The share of In replaced by Al at which the Young's modulus of In3P2N (Pm) reaches 99.1 GPa, within 2.0 GPa, is determined from calculations with MACE-MPA-0 in MACE 0.3.16. Runs can be carried out at 33.3, 66.7, 83.3 and 100 % and at no other settings.

Starting at 100 %, the calculation yields 123.1 GPa.

Since the value at the extreme setting used first was too high, the search was continued on the only remaining side, with 66.7 %. A value of 99.5 GPa was obtained. Since the deviation from 99.1 GPa is within the tolerance, this setting was accepted and the search was terminated after two runs.